### Which strain along [001] under uniaxial stress gives HfNb2MoN4 (Cm) the wanted mean nearest-neighbour distance

This search sought the strain along [001] under uniaxial stress giving HfNb2MoN4 (Cm) a mean nearest-neighbour distance of 2.186 Å, within 0.001 Å. All runs used PBE with VASP 6.6.1. Runs were possible only at -1.5, -0.75, 0, +0.75 and +1.5 %.

The search started at 0 %, which gave 2.190 Å. The last value came out too high. As stretching a crystal usually moves its atoms apart, the appropriate side was clear, and −0.75 % produced 2.186 Å. As this lay within the tolerance, the search stopped here, having used two runs.